The task is to find a crystal among 8 crystals with the half-Heusler structure whose minimum direct gap is 1.7 eV. A deviation of 0.1 eV is allowed. We calculate one candidate after another with G0W0@PBEsol in VASP. Before these calculations, all structures were relaxed with PBE.

The table below lists the candidates with their known mean atomic mass.

| candidate | mean atomic mass (u) |
|---|---|
| TiPtSi | 90.3 |
| NaBeAs | 35.6 |
| ZrCoAs | 75.0 |
| ScAuSn | 120.2 |
| KLiO | 20.7 |
| ZrCoBi | 119.7 |
| KNaO | 26.0 |
| HfNiSn | 118.6 |

Earlier data on crystals with the half-Heusler structure help here. In these, the minimum direct gap is mostly smaller where the mean atomic mass is higher. This tells us which candidate to try. We start with ScAuSn. The result is 1.4 eV. This is too low. So we pick a crystal with a lower mean atomic mass: HfNiSn, with 118.6 u. It gives 1.8 eV. The result is close enough to the target. This crystal is the answer.